**A scan over the share of O replaced by N to reach a wanted distance to the site's neighbours for Si2GeO6 (C2)**

The question here is at which share of O replaced by N the distance to the site's neighbours of Si2GeO6 (C2) reaches 1.7350 Å, within 0.0020 Å. We answer it with MACE-MPA-0+D3(BJ) calculations in MACE. Runs can be done at 0, 2.78, 4.17 and 16.67 %, but not at any setting in between or beyond.

Our starting point is 4.17 %, which gives 1.6997 Å. That is too low, and one run does not show which way to go, so a second run is made at 16.67 %. It gives 1.7349 Å. This lies within the tolerance, and we stop here after two runs.